Which of the crystals of 5 elements has the wanted volume per atom

The volume per atom is to be 14.4 Å³, within 0.6 Å³, for one of 11 crystals of 5 elements. Candidates are calculated singly with SevenNet-l3i5, using SevenNet 0.13.0. The mean atomic mass, already known for each candidate, is listed below.

```
candidate            mean atomic mass (u)
SrAlGaGe2O8 (P3)                     35.2
Ga5InSb3As2P (Cm)                    84.1
La2YScBe4O10 (P1)                    33.8
Ti4Ni4PtSiGe2 (Pm)                   66.2
Cd2Ge2Bi2AsP (P1)                   111.7
HfSi2Ge2Sn3O16 (C2)                  41.3
LuYIr6B3C (P-6m2)                   121.8
KLiTaNbO6 (R3)                       41.6
Ga3InSb2AsP (Cm)                     84.2
AlInHgSe2S2 (C2)                     80.6
YSc2AlInN5 (Imm2)                    39.1
```

Among crystals of 5 elements, a higher mean atomic mass has mostly gone with a larger volume per atom in earlier results, and we use this to choose. We begin with YSc2AlInN5, which gives 12.0 Å³. The result is too low, so a crystal with a higher mean atomic mass comes next: KLiTaNbO6, with a mean atomic mass of 41.6 u. It gives 13.1 Å³. The value is too low. Moving to a higher mean atomic mass, Ti4Ni4PtSiGe2 (66.2 u) gives 14.0 Å³. This crystal therefore meets the requirement, which ends the search.